## Locating a crystal with a set work function among sheets that contain niobium

Sought: one of 13 sheets that contain niobium with a work function of 4.50 eV, within 0.10 eV. Candidates are calculated one at a time with LDA in VASP. For each candidate, the mean nearest-neighbour distance from earlier calculations is:

```
candidate	form	mean nearest-neighbour distance (Å)
Nb3I8	single layer	2.778
NbVS4	single layer	2.352
NbSe2	turned 180°, Se over Nb	2.582
NbVSe4	single layer	2.484
NbWTe2S2	single layer	2.508
NbW2S6	single layer	2.394
Nb4TeSe4S3	single layer	2.512
NbSnS4	single layer	2.480
NbTe2	single layer	2.773
Nb3Br8	single layer	2.586
NbVTe4	single layer	2.692
NbO2	2 layers	2.052
NbVO4	single layer	1.934
```

Among sheets that contain niobium, those with a larger mean nearest-neighbour distance have mostly had a smaller work function in earlier results, and the search uses this.

The first candidate is NbVTe4, with a work function of 5.21 eV.

The value lies above the target, so Nb3I8 is chosen for its larger mean nearest-neighbour distance, 2.778 Å. It yields 4.40 eV.

The result is within the tolerance. This crystal is the one sought, found after two runs.